Calculations with HSE06@PBE in GPAW are used to determine the strain along [0001] under uniaxial stress at which ZnSe (wurtzite) attains a minimum direct gap of 2.05 eV, to within 0.01 eV. Before these calculations were made, the structures had been relaxed with a different method, PBE. Runs are possible at no settings other than -0.8, 0, +0.8 and +1.6 %, so the question can be answered only to within the spacing of this set.

The first run, at 0 %, gives 2.15 eV. The value is above the target, and a single run leaves open which way to go. A further run is therefore made at −0.8 %, with the result 2.20 eV. A straight line through the last two runs reaches the target at about +1.60 %. The nearest available setting is +1.6 %, which gives 2.05 eV. The result falls within the tolerance of the target, and the search is complete after three runs.